The biaxial strain in the (001) plane is sought at which the density of Mg7SiN6 (Ibam) comes to 2.991 g/cm³, to within 0.004 g/cm³. Runs use MACE-MPA-0+D3(BJ) with MACE 0.3.16. Calculations are available only at -1.6, -0.8, 0, +0.8 and +1.6 %.

The search begins at 0 % with a result of 3.012 g/cm³. So far the value is too high. It is known that stretching a crystal usually lowers its density. Accordingly +0.8 % is tried next and yields 2.990 g/cm³.

With this run the target of 2.991 g/cm³ is reached within the tolerance, after two runs in all. By interpolation between runs, 2.991 g/cm³ corresponds to roughly +0.764 %.